## AlGa (P4/mmm): change in volume per atom against pressure

We look for the pressure that brings the change in volume per atom of AlGa (P4/mmm) to -3.02 %. A deviation of 0.40 % is allowed. The method is rVV10, in VASP. The choice of setting is limited to 2, 4, 6 and 8 GPa.

First run: 4 GPa. Result: -5.84 %.
This is too low. One run does not show which way to go. So a second run is made at 2 GPa. It gives -3.18 %.
The result is close enough to -3.02 %. The search ends after two runs.